## Adjusting pressure to bring Sc2GeTe2Se2 (R3m) to a target density

I search for the pressure that gives Sc2GeTe2Se2 (R3m) a density of 5.2 g/cm³ (tolerance 0.1 g/cm³), calculating with LDA in CP2K 2026.2. Runs are possible at 0, 1, 2 and 3 GPa only, so I have to work with those points.

At 1 GPa the first run gives 5.4 g/cm³.
The value so far is too high. Since pressure raises the density, I moved to 0 GPa, which gives 5.2 g/cm³.
This is close enough to 5.2 g/cm³, and the search ends.